### Finding the biaxial strain in the (0001) plane at which Si3Ge4 (R3m) has the desired density

This search concerns Si3Ge4 (R3m): which biaxial strain in the (0001) plane brings its density to 4.298 g/cm³, within 0.010 g/cm³? Each run is a calculation with Tersoff in LAMMPS. The runs are restricted to the settings -3.6, -2.4, -1.2 and 0 %. Intermediate values cannot be computed.

The initial run at −3.6 % gives a value of 4.377 g/cm³. The value obtained is too high. Physically, stretching a crystal usually lowers its density. The search accordingly proceeds to −2.4 %, with a result of 4.298 g/cm³. This agrees with the target of 4.298 g/cm³ within the tolerance. The search stops.